### Locating a prescribed minimum direct gap among crystals that contain indium

Of 12 crystals that contain indium, one with a minimum direct gap of 1.6 eV, within 0.1 eV, is sought. Each candidate is calculated in turn with LAK in VASP. The geometries used here come from a relaxation with PBEsol. The table gives the known mean atomic mass of each candidate.

| candidate | mean atomic mass (u) |
|---|---|
| Sc3InN4 (P4/mmm) | 38 |
| AlInAs2 (P-4m2) | 73 |
| HfIn2GeO7 (Cm) | 54 |
| Al3In2As2P3 (R3m) | 55 |
| NaInICl (P4/mmm) | 75 |
| YSc2InN4 (I-4m2) | 44 |
| In2Te3 (P6_1) | 122 |
| AlGaInSb3 (P3m1) | 96 |
| AlGa2InO6 (R3) | 38 |
| In2CuPS2 (I-4m2) | 65 |
| Al2In4Sb3As3 (P3m1) | 92 |
| YSc2InN4 (R-3m) | 44 |

Earlier results for crystals that contain indium show that those with a higher mean atomic mass mostly have a smaller minimum direct gap. This guides the choice among the candidates.

For NaInICl, the first candidate, the minimum direct gap is 1.2 eV.

Below the target, so the choice moves to a lower mean atomic mass. AlInAs2 (73 u) gives 1.6 eV.

This meets the target of 1.6 eV, so the search ends with this crystal.